Goal: find the biaxial strain in the (111) plane that gives AlSb (zinc blende) a minimum direct gap of 1.99 eV, to within 0.03 eV. Method: HSE06@PBE in GPAW. These calculations start from structures relaxed with PBEsol. Only 0, +1, +2 and +3 % can be used as settings.

The search begins at 0 %, where the value is 2.20 eV. The first run used the setting at one end of the range, and its value came out too high. Only settings on one side remain, so +1 % is next. It gives 1.98 eV. This is within the tolerance. The search ends after two runs.